A series of PBE+D3(BJ) calculations in the unnamed plane-wave code was undertaken to establish the biaxial strain in the plane normal to [001] at which the pressure of ZrSe2 (CdI2 type) lies within 0.1 GPa of -2.4 GPa. Only the settings -3, -2.5, -2, -1.5, -1, -0.5, +0.5, +1, +1.5, +2, +2.5 and +3 % are open to calculation in the present work.

The initial run was made at +2.5 % and produced -2.0 GPa.

Because stretching a crystal lowers the pressure in it, a value that is too high indicates which side of the range to pursue. The run at +3 % was chosen on that basis and yields -2.3 GPa.

The tolerance is met, and the search is accordingly closed.